Task: among 11 films that contain arsenic, find one with an ionisation energy of 4.1 eV, within 0.1 eV. The ionisation energy is calculated one candidate at a time with HSE03 in VASP. Before these calculations, all structures had been relaxed with PBEsol. Candidates and their band gap, from earlier calculations:

```
candidate,crystal structure,film,band gap (eV)
In2SbAs(110),–,"9 Å, Sb at the surface",1.1
In3AsP2(11-20),P3m1,10.5 Å,1.4
Be3Si3AsP5(11-20),–,"11 Å, As at the surface",0.7
Ga3As2P(100),Imm2,5.9 Å,0.7
AlAs(10-10),wurtzite,13.9 Å,2.0
AlGaInAs3(10-10),–,"7 Å, As at the surface",1.4
Al6SbAs2P3(100),C2,12.0 Å,1.3
Al2GaSb2As(100),Imm2,6.4 Å,0.5
Ti2Rh2AsP(110),–,"8 Å, P at the surface",0.4
Al3As2P(11-20),P3m1,7.9 Å,1.7
In3As2N(100),Imm2,4.0 Å,2.1
```

In earlier results on films that contain arsenic, band gaps and ionisation energies mostly rise together: a larger band gap, a higher ionisation energy. That guides the choice.

The first candidate is AlAs(10-10). Its ionisation energy comes out as 5.7 eV.

Above target, so Ti2Rh2AsP(110) is chosen for its smaller band gap of 0.4 eV. It yields 4.1 eV.

With this result, the crystal sought is identified.